## The Young's modulus of crystals of space group P6_3/mmc: a screening for a target value

Among 10 crystals of space group P6_3/mmc, the aim is to find one with a Young's modulus of 484.40 GPa, within 20.00 GPa. The Young's modulus is calculated with PET-OMAD-S in UPET 0.3.1, one candidate at a time.

The table below lists the volume per atom for each candidate. These values come from earlier calculations.

```
candidate  volume per atom (Å³)
BaAgBi                     32.1
CaSe                       31.0
BaTaS3                     22.6
Li2CuSb                    17.7
YCuO2                      15.0
LiZn3                      13.5
Li9Ge4                     15.2
Ti3SiGe2                   16.7
KHgAs                      29.4
ReB2                        9.0
```

For crystals of space group P6_3/mmc, the Young's modulus has mostly decreased as the volume per atom increased in earlier results. The choice of the next candidate follows this pattern. For the first candidate, BaAgBi, the Young's modulus is 55.99 GPa. Too low a value calls for a smaller volume per atom. The candidate LiZn3, with 13.5 Å³, is calculated next and gives 89.61 GPa. This result is too low. A crystal with a smaller volume per atom is taken next. This is ReB2, with a volume per atom of 9.0 Å³, and it gives 605.58 GPa. The search ends without a match. The results so far and the rule that guided the search put the volume per atom of the wanted crystal between 9.0 Å³ and 13.5 Å³. None of the untried candidates falls in that range. The closest result was that of ReB2, at 605.58 GPa.